This section identifies which of 13 crystals of three elements has an elastic constant C11 of 129 GPa, within 5 GPa. We calculated candidates one by one with LDA in CP2K.

Earlier calculations provide the mean nearest-neighbour distance for all candidates. The table lists them.

| candidate | structure | mean nearest-neighbour distance (Å) |
|---|---|---|
| ZnNi2Ge | Heusler | 2.45 |
| In2GeTe4 | R-3m | 2.90 |
| GaInSe3 | R32 | 2.60 |
| Al2GaP3 | I-4m2 | 2.35 |
| Al3SbAs2 | I-4m2 | 2.49 |
| Sb2Te2S | R3m | 2.89 |
| Ge2SnTe3 | P3m1 | 2.88 |
| Sn3SeS5 | P3m1 | 2.58 |
| Ca2PCl | P3m1 | 2.76 |
| CrMoSe4 | P-6m2 | 2.45 |
| InAgSe2 | P3m1 | 2.56 |
| Cd2TeS | P-4m2 | 2.60 |
| SnSeS | P3m1 | 2.62 |

For crystals of three elements, earlier results show that the elastic constant C11 is mostly lower where the mean nearest-neighbour distance is larger. The search made use of this.

The first candidate is Ca2PCl. Its elastic constant C11 is 72 GPa. The result falls short of the target. InAgSe2, with its smaller mean nearest-neighbour distance of 2.56 Å, gives 74 GPa. The value is too low. The next candidate, Al2GaP3, has a smaller mean nearest-neighbour distance of 2.35 Å and gives 168 GPa. The value is too high. The next candidate, Al3SbAs2, has a larger mean nearest-neighbour distance of 2.49 Å and gives 127 GPa. It is therefore the crystal we were looking for. The search took four runs.